There are 8 crystals of space group P4/mmm to choose from. We want one whose density is 2.546 g/cm³, within 0.200 g/cm³, and we calculate one candidate at a time with PBE in VASP.

The mean atomic mass of every candidate is known beforehand and is shown below.

| candidate | mean atomic mass (u) |
|---|---|
| BeS4 | 27.45 |
| NiCu5 | 62.74 |
| PbHO2 | 60.05 |
| Nd3Si2I | 102.63 |
| Ga3BSb2 | 77.25 |
| In2Te2O | 100.17 |
| W4Si | 152.69 |
| K2F | 32.40 |

We can make use of earlier results for crystals of space group P4/mmm. In those, the mean atomic mass and the density mostly rise together, so a higher mean atomic mass points to a higher density.

1. We begin with NiCu5. Its density comes out as 8.844 g/cm³.
2. Too high. To bring the value down, we move to a lower mean atomic mass. The next candidate is BeS4 with 27.45 u, and it gives 2.661 g/cm³.

That is close enough to 2.546 g/cm³, and the search ends with this crystal.